# Finding the isotropic strain that gives HfN (rock salt) a target volume per atom

At which isotropic strain does the volume per atom of HfN (rock salt) reach 12.08 Å³, within 0.07 Å³? Calculations with PBE in the unnamed plane-wave code answer this. Calculations are available only at the following settings: -3, -2.5, -2, -1.5, -1, -0.5, 0, +0.5, +1, +1.5, +2, +2.5 and +3 %.

At +2.5 %, the result is 12.66 Å³. The value so far is too high. Since a stretched lattice has more volume per atom, the next run moves to -0.5 %, which gives 11.58 Å³. From the last two runs, a linear estimate gives about +0.89 %. The closest available setting, +1 %, yields 12.12 Å³. The result is close enough to the target of 12.08 Å³, and the search stops here.

The runs described above are gathered here, with the earliest first.

| strain (%) | volume per atom (Å³) |
|---|---|
| 2.5 | 12.66 |
| -0.5 | 11.58 |
| 1 | 12.12 |